The goal here is to find the strain along [100] under uniaxial stress at which AlGa6As5P2 (Cm) has a band gap of 0.679 eV, within 0.004 eV. We answer this with PBE, using VASP. Calculations are available at -1, -0.5, 0, +0.5 and +1 % and at no other settings.

At 0 %, the first run gives a value of 0.708 eV. The value is above the target. With only one run, the direction is not yet known, so we try -1 % next, which gives 0.738 eV.

Following a straight line through the last two points, the target should lie near +0.97 %. So the next run is at +1 %, the closest setting, and gives 0.649 eV. A straight line through the last two runs reaches the target at about +0.33 %. The nearest available setting is +0.5 %, which gives 0.679 eV. With this result close enough to 0.679 eV, the search ends after four runs.